# Looking through crystals of four elements for the mean nearest-neighbour distance we are after

We have 15 crystals of four elements. We want one with a mean nearest-neighbour distance of 2.44 Å, give or take 0.02 Å. Each candidate is calculated separately with PET-OMAD-S in UPET.

The mean atomic mass is available for all candidates. Here are the values:

| candidate | mean atomic mass (u) |
|---|---|
| Ti3Mo3C2N4 (P-3m1) | 43 |
| SrHg2AsP (P4mm) | 119 |
| Nb4CS2N (P-3m1) | 58 |
| TaWSi2Ge2 (Cm) | 94 |
| Hf3TiC2N2 (P4mm) | 79 |
| ZnAu2SnSe4 (I-4) | 112 |
| PdPtSiGe (Pmc2_1) | 101 |
| CaGeBN (P4/nmm) | 34 |
| Zr3Hf3RuN7 (I4mm) | 72 |
| Ba2Ag2CS (P-6m2) | 89 |
| Zn3InAs2P (P-6m2) | 70 |
| GaCuTeSe (P4/mmm) | 85 |
| YAlGa2N4 (P2/m) | 39 |
| Cd2SiSnAs4 (Aem2) | 84 |
| CdSnBiP (R3m) | 118 |

Earlier results for crystals of four elements show a trend. Those with a higher mean atomic mass mostly have a larger mean nearest-neighbour distance. We use this to guide the choice.

1. First up is YAlGa2N4, which gives 2.12 Å.
2. The result is too low, so the next mean atomic mass should be higher. Zr3Hf3RuN7 has 72 u. It gives 2.19 Å.
3. Too low. We move to PdPtSiGe, whose mean atomic mass is higher at 101 u. That gives 2.46 Å.

That is close enough to the target. This crystal is the one, and it took three runs to find.